The aim is to find, among 14 crystals that contain tungsten, one with a density of states near the Fermi level of 0.61 states/eV per atom, to within 0.02 states/eV per atom. The density of states near the Fermi level is calculated with WC in GPAW, one candidate at a time. Each structure had first been relaxed with PBEsol. The candidates are listed below with their mean atomic mass, which is already known.

| candidate | mean atomic mass (u) |
|---|---|
| Sr2CoWO6 (Fm-3m) | 51.4 |
| VWN2 (Pmm2) | 65.7 |
| Ta2WC3 (P-3m1) | 97.0 |
| NbReW2 (P4mm) | 161.7 |
| LuWAs3 (R-3c) | 116.7 |
| TaNbW2 (P4mm) | 160.4 |
| WMoC (R3m) | 97.3 |
| K2ZrWO6 (P4/mmm) | 44.9 |
| NaW2O6 (Fm-3m) | 54.1 |
| Ta3VWC5 (Imm2) | 83.8 |
| Co3W3Si2GeSn (Pm) | 97.6 |
| AgW2O6 (Fm-3m) | 63.5 |
| TaW2CN2 (P3m1) | 98.1 |
| CoNiW2 (P4/mmm) | 121.3 |

Earlier results suggest that, within crystals that contain tungsten, the density of states near the Fermi level is mostly higher where the mean atomic mass is higher. This informs the next choice.

A first calculation, for NaW2O6, gives 0.15 states/eV per atom.

The result falls short, so a higher mean atomic mass is tried: CoNiW2, at 121.3 u, gives 1.21 states/eV per atom.

By a linear estimate, the target corresponds to a mean atomic mass of about 83.3 u. Of the remaining candidates, Ta3VWC5 is closest at 83.8 u. Its result is 0.45 states/eV per atom.

A linear estimate from the last two results places the target near a mean atomic mass of 91.7 u. The closest remaining candidate is Ta2WC3, at 97.0 u, which gives 0.37 states/eV per atom.

Against the rule of thumb, Ta2WC3 lands further from the target. The mean atomic mass alone does not decide the outcome, and the search goes on. As the value is below the target, LuWAs3 is chosen next for its higher mean atomic mass of 116.7 u. It yields 0.63 states/eV per atom.

Close enough to 0.61 states/eV per atom, so this crystal is the one looked for.